Looking through crystals that contain scandium for a crystal with a given volume per atom

Among 12 crystals that contain scandium, we look for a volume per atom of 21.01 Å³, give or take 0.30 Å³. The candidates are calculated one after another using r2SCAN in VASP 6.6.1. For every candidate, the mean atomic mass is already known and listed here.

```
candidate            mean atomic mass (u)
Sc4AlIn2N7 (I4mm)                    38.2
ScTaGa2Ni2 (Pmc2_1)                  80.5
Sc4AlGaIn2N8 (Fmm2)                  38.6
MgScGaC2 (P-4m2)                     32.6
Sc2Al2InN5 (Immm)                    32.9
ScTaZnAs (Pmmn)                      91.6
ScCd3 (P6_3/mmc)                     95.5
ScInCdC2 (P-4m2)                     59.2
ScIn3N4 (Pm)                         55.7
YSc2In2N5 (Amm2)                     47.8
ScAl3O6 (R3)                         22.2
Sc3AlN4 (P4/mmm)                     27.2
```

In earlier results for crystals that contain scandium, mean atomic mass and volume per atom mostly rise together: a higher mean atomic mass tends to mean a larger volume per atom.

For ScTaZnAs, the first candidate, we obtain 18.66 Å³.

Since the result is below the target, we pick a crystal with a higher mean atomic mass, namely ScCd3 (95.5 u). It gives 21.15 Å³.

ScCd3 meets the target with 21.15 Å³, after two runs.